Using VASP with PBEsol, we determine the biaxial strain in the (001) plane at which the volume per atom of Si4SnC (Imm2) comes to 18.061 Å³, allowing a tolerance of 0.040 Å³. Runs are limited to -3.6, -2.4, -1.2 and 0 %, and no intermediate settings are available.

A first calculation is made at 0 % and gives 18.290 Å³. Physically, stretching a crystal usually gives it more volume. As the value so far is too high, the next run was made with -1.2 %, which yields 18.049 Å³. The result is within the tolerance of the target value, so no further runs are needed.